This memo describes a search among 8 crystals of space group I-4m2 for a crystal whose band gap is 1.18 eV, within 0.10 eV. Each candidate is calculated in turn with G0W0@PBEsol in VASP. Structural relaxation was done in advance with PBEsol, and these calculations start from the relaxed structures. Below is a table of the candidates and their known mean atomic mass.

```json
[
  {"candidate": "Al2InP3", "mean atomic mass (u)": 43.62},
  {"candidate": "AlGa2SbP2", "mean atomic mass (u)": 58.36},
  {"candidate": "Al2InSb3", "mean atomic mass (u)": 89.01},
  {"candidate": "Si2Ge3Sn", "mean atomic mass (u)": 65.46},
  {"candidate": "Al2InAs3", "mean atomic mass (u)": 65.59},
  {"candidate": "TiGeO4", "mean atomic mass (u)": 30.75},
  {"candidate": "Al2GaAsP2", "mean atomic mass (u)": 43.43},
  {"candidate": "YV2BiO8", "mean atomic mass (u)": 43.98}
]
```

Among crystals of space group I-4m2, a higher mean atomic mass has mostly gone together with a smaller band gap in earlier results, and the search uses this to choose the next candidate.

The first candidate is TiGeO4, and its band gap comes out at 4.41 eV. That is too high. A candidate with a higher mean atomic mass is needed, so Si2Ge3Sn (65.46 u) comes next and gives 0.62 eV. A linear estimate from the last two results places the target near a mean atomic mass of 60.33 u. The closest remaining candidate is AlGa2SbP2 (58.36 u), which gives 1.18 eV. With this result, the search for a crystal near 1.18 eV is complete.